At which thickness of a film with (11-20) faces does the density of states near the Fermi level of HfVN2 (P-6m2) reach 0.548 states/eV per atom? We allow a tolerance of 0.010 states/eV per atom and find the answer with PBEsol calculations in the unnamed plane-wave code. We cannot choose any setting we like here. The only ones we can run are 4.4, 5.9, 7.3 and 8.8 Å.

As a starting point we choose 7.3 Å, and the calculation gives 0.661 states/eV per atom. The result is higher than we want, but one run cannot tell us the direction to take. We therefore make a second run at 4.4 Å, which gives 0.807 states/eV per atom. Moving that way took us further from the target. We therefore go to the other side, to 8.8 Å. The result is 0.548 states/eV per atom. This is within the tolerance, so we stop. In total the search needed three runs.